# Volume per atom across crystals of three elements: looking for a match to the target

Which of 14 crystals of three elements has a volume per atom of 8.84 Å³, within 0.70 Å³? The volume per atom was calculated with PBEsol in VASP, one candidate at a time.

For each candidate the mean atomic mass is already known. It is listed here.

| candidate | structure | mean atomic mass (u) |
|---|---|---|
| TiCrN2 | P-6 | 31.97 |
| Hg2SeS | P4/nmm | 128.05 |
| V6CN2 | P-31m | 38.41 |
| ZnBe2N2 | P-3m1 | 22.28 |
| LiTbSi | half-Heusler | 64.65 |
| Al3NiPt4 | P3m1 | 114.99 |
| Bi4SbAs3 | R3m | 147.81 |
| CoNi2Cu | I-4m2 | 59.97 |
| ZrMo5N6 | C2/m | 54.58 |
| CsNbO3 | P4mm | 54.76 |
| Cu2SeBr | R3m | 71.49 |
| Al4NiRu | I4/mmm | 44.62 |
| CaPbO3 | R-3 | 59.05 |
| BaMn2Bi2 | I4/mmm | 133.03 |

For crystals of three elements, previous calculations suggest a simple rule: where the mean atomic mass is higher, the volume per atom is mostly larger. The next candidate is picked accordingly.

1. First in line is Al4NiRu. Its volume per atom is 15.85 Å³.
2. That is too high, so a crystal with a lower mean atomic mass comes next: ZnBe2N2, with a mean atomic mass of 22.28 u. It gives 7.67 Å³.
3. Drawing a straight line through the two most recent results gives a mean atomic mass of roughly 25.48 u. Among those left, TiCrN2 (31.97 u) is nearest, and its result is 9.22 Å³.

That matches the target of 8.84 Å³, and the search ends with this crystal.